The question: which of 8 crystals of three elements has a band gap of 5.0 eV, within 0.2 eV? The band gap is calculated with evGW@r2SCAN in VASP, for one candidate at a time. The structures were relaxed beforehand with r2SCAN+D3(BJ).

We start from the mean atomic mass, which is known for all candidates:

| candidate | structure | mean atomic mass (u) |
|---|---|---|
| Ga2TeSe | R3m | 86.50 |
| TeH3C4 | P2_1/c | 22.33 |
| H3C4O | P2_1/c | 8.38 |
| H2C7S6 | P-1 | 18.56 |
| H3SeC4 | P2_1/c | 16.25 |
| In2TeSe | R3m | 109.05 |
| Al2TeSe | R3m | 65.13 |
| In2TeSe | Cm | 109.05 |

Earlier work on crystals of three elements helps here. In those crystals, the band gap mostly falls as the mean atomic mass rises. So we pick candidates accordingly. We begin with H2C7S6. It gives 3.1 eV. That is too low. So we pick a crystal with a lower mean atomic mass: H3C4O, whose mean atomic mass is 8.38 u. It gives 5.8 eV. Drawing a straight line through the last two results suggests a mean atomic mass of about 11.40 u. Next is H3SeC4, which comes nearest with 16.25 u. It returns 4.5 eV. After three runs, the search stops without finding the crystal. The results and the guiding rule point to a mean atomic mass between 8.38 u and 16.25 u. No candidate left untried lies in that interval. The nearest was H3SeC4, with 4.5 eV.